Finding the biaxial strain in the (001) plane that gives PbTe (rock salt) the wanted volume per atom

The goal is to find the biaxial strain in the (001) plane at which the volume per atom for PbTe (rock salt) comes to 32.06 Å³, within 0.06 Å³. I ran LDA calculations in CP2K 2026.2 at several settings. For reference, the setup only allows runs at -1, -0.5, 0, +0.5 and +1 %.

I started at -1 % and got 31.46 Å³. The value so far is too low. Since stretching a crystal usually gives it more volume, the next setting to try is -0.5 %, which gave 31.76 Å³. From the last two runs, a linear estimate gives about 0.00 %. The next run is at 0 %, the closest setting available, and it gives 32.08 Å³. That sits within the tolerance of the target, so no further runs are needed. Total: three runs.